Among 15 crystals of the WC type, I look for one whose longitudinal speed of sound is 3.8 km/s within 0.1 km/s. Each candidate gets its own SevenNet-0 calculation in SevenNet.

I list below the known mean nearest-neighbour distance of the candidates, as obtained in earlier calculations.

```
candidate  mean nearest-neighbour distance (Å)
CuRh                                    2.6504
CuIr                                    2.6536
RhW                                     2.7481
CuAg                                    2.7466
NbN                                     2.2468
MoC                                     2.2052
WN                                      2.2063
HfN                                     2.2974
CoW                                     2.6073
FePd                                    2.6626
NbC                                     2.2890
MoP                                     2.4636
CoCu                                    2.4990
MoN                                     2.1915
CoRh                                    2.5743
```

For crystals of the WC type, earlier results link a larger mean nearest-neighbour distance to a lower value of longitudinal speed of sound in most cases. I pick candidates with this in mind.

First I calculate MoN and get 7.2 km/s.

Above the target. A crystal with a larger mean nearest-neighbour distance comes next, CuAg with 2.7466 Å, giving 3.8 km/s.

This is the crystal I was looking for, so the search ends here.